For Hf3Ge3N8 (P-6), the aim is a minimum direct gap of 2.80 eV within 0.01 eV, reached by varying the biaxial strain in the (0001) plane. The runs use HSE06@PBE in GPAW 26.7.0. All structures had been relaxed with r2SCAN prior to the calculations reported here. Runs can be carried out at -3, -2, -1 and 0 %, and at no other setting.

A first calculation at -3 % yields 2.67 eV. The value from the first run, made at the end of the available range, is too low. The search accordingly moves to the settings that remain on one side, beginning with -1 %, which gives 2.88 eV.

Following a straight line through the two latest results leads to about -1.8 %. The nearest setting, -2 %, produces 2.81 eV. This satisfies the tolerance, which concludes the search.